# A crystal with the target bulk modulus among crystals that contain zinc

Among 12 crystals that contain zinc, I searched for one with a bulk modulus of 59.6 GPa, to within 1.0 GPa, calculating candidates one by one with Stillinger-Weber in LAMMPS. Earlier calculations give the following mean nearest-neighbour distance for the candidates:

| candidate | mean nearest-neighbour distance (Å) |
|---|---|
| Zn3Te2Se (C222_1) | 2.531 |
| ZnCd3Te3S (Amm2) | 2.628 |
| Zn5Te2SeS2 (C222_1) | 2.466 |
| Zn4Te2SeS (Cm) | 2.468 |
| Zn4TeSe2S (Amm2) | 2.436 |
| ZnHgTeSe (Pmm2) | 2.566 |
| Zn3CdSe2S2 (Fmm2) | 2.412 |
| Zn10TeSe3S6 (P1) | 2.390 |
| Zn3CdS4 (P-43m) | 2.376 |
| Zn2HgTe3 (P6_3mc) | 2.662 |
| Zn2Cd2TeSe2S (P31m) | 2.499 |
| ZnHg4Te5 (Imm2) | 2.735 |

I rely on a trend seen in earlier results for crystals that contain zinc: those with a larger mean nearest-neighbour distance mostly have a lower bulk modulus.

Starting with Zn3CdS4, I obtain a bulk modulus of 85.4 GPa.

That is too high, so I take a crystal with a larger mean nearest-neighbour distance: ZnHgTeSe, with 2.566 Å. It gives 56.0 GPa.

The last two results define a straight line that reaches the target at a mean nearest-neighbour distance of about 2.543 Å. Of the candidates not yet calculated, Zn3Te2Se (2.531 Å) is closest, and its result is 68.6 GPa.

I made three runs in total and stop here. The mean nearest-neighbour distance of the wanted crystal should lie between 2.531 Å and 2.566 Å, according to the results and the guiding rule, yet no candidate left to try falls between those values. The closest I came was 56.0 GPa, for ZnHgTeSe.